Finding the biaxial strain in the (110) plane at which Ag (fcc) attains a chosen in-plane stress

The aim here is to find at which biaxial strain in the (110) plane the in-plane stress of Ag (fcc) comes to 1.445 GPa, within 0.300 GPa. I answer this with EAM calculations in LAMMPS. Calculations can be carried out only at the following settings: -1.5, -0.75, +0.75 and +1.5 %.

The initial calculation at +1.5 % resulted in 2.542 GPa. The value obtained so far was too high. Since more stretching needs more tensile stress, I chose -0.75 % as the next setting, which gave -1.347 GPa.

The last two runs, joined by a straight line, point to about +0.87 %. At +0.75 %, the closest available setting, I obtained 1.299 GPa. This lies within the tolerance around the target of 1.445 GPa, so I ended the search after three runs.